From a set of 9 films that contain lanthanum, a crystal with a band gap of 0.703 eV is sought, with a tolerance of 0.100 eV. The band gap is computed for one candidate at a time using r2SCAN+rVV10 in the unnamed code.

The following table gives the mean nearest-neighbour distance of each candidate, taken from previous calculations.

```
candidate	crystal structure	film	mean nearest-neighbour distance (Å)
LaI(11-20)	NiAs type	8.0 Å	3.2490
LaY4N5(11-20)	R-3m	3.5 Å	2.1685
LaTaO4(010)	P2/c	17.0 Å	1.9861
KLaTiO4(100)	P4/nmm	7.6 Å	2.0891
LaNiBi(110)	half-Heusler	4.7 Å	2.4950
La2Ni2Sn(100)	P4/mbm	3.7 Å	2.5054
LaZnPO(100)	P4/nmm	12.0 Å	2.3478
KLaTi2O6(100)	I-42m	8.2 Å	1.9964
LaY3O6(11-20)	P3m1	3.7 Å	2.1412
```

Among films that contain lanthanum, a larger mean nearest-neighbour distance has mostly been found together with a smaller band gap in earlier results, and the search is directed accordingly.

KLaTiO4(100) is taken as the first candidate. The calculated band gap is 3.390 eV.

As the result is too high, a candidate with a larger mean nearest-neighbour distance is taken next. For La2Ni2Sn(100) (2.5054 Å), the calculation gives 0.000 eV.

From the last two results, a linear estimate indicates a mean nearest-neighbour distance of approximately 2.4191 Å. The next candidate is therefore LaZnPO(100) (2.3478 Å), with the result 1.387 eV.

A linear estimate from the two most recent results puts the target near a mean nearest-neighbour distance of 2.4255 Å. The nearest remaining candidate is LaNiBi(110) (2.4950 Å), which yields 0.691 eV.

This is the crystal that was sought, and the search concludes here.